The volume per atom of Co7Pd3 (P3m1) depends on the strain along [1-100] under uniaxial stress. Runs with MEAM in LAMMPS are used to find where it comes to 12.395 Å³, within 0.005 Å³. Runs can only be done at -1, -0.5, 0, +0.5 and +1 %. Nothing in between is available.

At -1 %, the first calculation yields 12.302 Å³. The value so far is too low. Since stretching a crystal usually gives it more volume, the next run moves to 0 %, which gives 12.346 Å³.

From a linear estimate through the last two points, the target lies near +1.11 %. The closest available setting, +1 %, yields 12.393 Å³. This meets the tolerance, which ends the search after three runs.